The question here is which pressure sets the lattice thermal conductivity at 300 K of AlN (wurtzite) to 363.94 W/(m K), within 7.00 W/(m K), and we answer it with PBEsol calculations in VASP 6.6.1. Calculations are possible at 0, 5, 10 and 20 GPa and at no intermediate or further settings.

We start at 0 GPa and obtain 313.31 W/(m K).

A first result below the target at the outermost setting leaves only one direction open. The search therefore turns to 5 GPa and finds 360.62 W/(m K).

This lies within the tolerance of the target, so the search ends.